**Determination of the biaxial strain in the (11-20) plane required for a target volume per atom in Li7NbO6 (R3)**

For Li7NbO6 (R3), the biaxial strain in the (11-20) plane required to bring the volume per atom to 9.36 Å³, within 0.02 Å³, was established by a series of r2SCAN calculations with VASP 6.6.1. Only the settings -1, 0, +1 and +2 % could be sampled in the calculations.

A first run at 0 % gave 9.11 Å³.

The value obtained so far was too low. Since stretching a crystal usually gives it more volume, the search moved to +1 %, which gave 9.23 Å³.

The target is reached at about +2.1 % according to a straight line through the last two results. At +2 %, the closest available setting, 9.35 Å³ was found.

Agreement within the tolerance was thereby reached after three runs, and the search was ended.